At which biaxial strain in the (001) plane does the volume per atom of Te (Pm-3m) come to 31.71 Å³, within 0.05 Å³? We answer this with PBE calculations in VASP. Calculations are available only at -3.6, -2.4, -1.2 and 0 %.

At -1.2 %, the first calculation yields 32.23 Å³.

The value so far is too high. Since stretching a crystal usually gives it more volume, the next run used -2.4 %, which gave 31.82 Å³.

Since the last step approached the target without reaching it, we go further, to -3.6 %, and obtain 31.58 Å³.

The target of 31.71 Å³ lies between the results for -3.6 % and -2.4 %, which are neighbouring settings, but neither is within the tolerance. The closer one is -2.4 %, with 31.82 Å³. Linear interpolation between the two reaches the target at about -2.9 %.